Calculations with LDA, run in CP2K, are used to find the strain along [0001] under uniaxial stress that brings the minimum direct gap of Y2InN3 (P-3m1) to 0.82 eV, allowing 0.01 eV either way. The calculations can only be run at a fixed set of settings, however: -2, -1, 0, +1 and +2 %.

The first run, at 0 %, gives 0.75 eV.

That is too low, and a single run does not show which way to go, so a second is made at -2 %. It gives 0.82 eV. This falls within the tolerance of the target, and the search ends after two runs.